Among 11 crystals of space group I-4, we seek one with a band gap of 1.253 eV, allowing a deviation of 0.100 eV. Each candidate is calculated separately with PBEsol, using Quantum ESPRESSO 7.5.

Earlier calculations supply the mean nearest-neighbour distance of the candidates, and the table below gathers these values.

\begin{tabular}{lr}
\hline
candidate & mean nearest-neighbour distance (Å) \\
\hline
VBO4 & 1.5011 \\
Zn2GaPN4 & 1.7869 \\
AlInCu2Se4 & 2.4199 \\
GaInCu2Te4 & 2.5937 \\
LiIn2AuSe4 & 2.5499 \\
AlPSe4 & 2.2577 \\
HfSiSn2O8 & 1.8735 \\
Ca2TiGeP4 & 2.4712 \\
GaInCu2Se4 & 2.4170 \\
GaInCu2S4 & 2.3003 \\
Cd4SiSnO8 & 1.9170 \\
\hline
\end{tabular}

For crystals of space group I-4, earlier results show that the mean nearest-neighbour distance and the band gap mostly move in opposite directions, with a larger mean nearest-neighbour distance usually meaning a smaller band gap. This pattern guided which candidates were tried.

The first candidate is Ca2TiGeP4, which gives 0.000 eV. To bring the value up, the search turns to Cd4SiSnO8, which has a smaller mean nearest-neighbour distance of 1.9170 Å. Its result is 0.963 eV. A linear estimate from the last two results suggests a mean nearest-neighbour distance of about 1.7501 Å. Among the crystals not yet calculated, Zn2GaPN4 is the closest, at 1.7869 Å, and its result is 2.455 eV. From a straight line through the previous two points, the target should correspond to a mean nearest-neighbour distance of about 1.8917 Å. The candidate nearest to this is HfSiSn2O8, with 1.8735 Å, which gives 2.334 eV. For this search, the expected mean nearest-neighbour distance lay between 1.8735 Å and 1.9170 Å, as indicated by the results so far and by the rule used to choose candidates. Since no untried candidate has a mean nearest-neighbour distance in that window, the search was ended there. The closest value came from Cd4SiSnO8, at 0.963 eV.